Finding the biaxial strain in the (110) plane that gives Mn2AlCo (F-43m) the wanted maximum atomic spin moment

The goal is a maximum atomic spin moment of 3.429 μB for Mn2AlCo (F-43m), within 0.020 μB. We change the biaxial strain in the (110) plane and calculate the maximum atomic spin moment with PBEsol, using SIESTA. Before these calculations, the structures were relaxed with a different method, r2SCAN. Only the settings -1.5, 0, +1.5 and +3 % can be used for the runs.

The search starts at 0 %, with a result of 3.234 μB.

This is too low. One run does not show which way to go. So we make a second run at -1.5 %. It gives 3.060 μB.

A linear estimate from the last two runs gives about +1.7 %. The nearest setting available is +1.5 %. There we get 3.362 μB.

That was the right direction, but we are not there yet. Next we run at +3 %. It gives 3.443 μB.

This is within the tolerance, so the search ends.